### Which biaxial strain in the (001) plane gives CsCdF3 (cubic perovskite) the volume per atom I want

I wanted the biaxial strain in the (001) plane at which CsCdF3 (cubic perovskite) has a volume per atom of 17.501 Å³, to within 0.030 Å³. To find it, I ran PBEsol in VASP. Runs are possible at -2.4, -1.6, -0.8 and 0 % and at no other settings.

Starting at 0 %, I get 17.873 Å³. The result so far is too high. Since stretching a crystal usually gives it more volume, I moved to −0.8 %, which gives 17.686 Å³. From a linear estimate over the last two runs, the target should be near −1.59 %. The nearest setting I can use is −1.6 %: 17.503 Å³. That is within the tolerance, so the search ends here.